The question is which share of Al replaced by Ti gives AlN (rock salt) a maximum zone-centre vibration frequency of 640 cm⁻¹, with a tolerance of 7 cm⁻¹. Runs with PBEsol in Quantum ESPRESSO settle it. We can run the calculation only at 0, 25, 50, 75 and 100 %.

At 75 %, the starting point, the calculation yields 585 cm⁻¹.

Too low a value and only one run leave the direction open. A second calculation at 50 % returns 641 cm⁻¹.

This meets the target 640 cm⁻¹ within the tolerance and ends the search after two runs.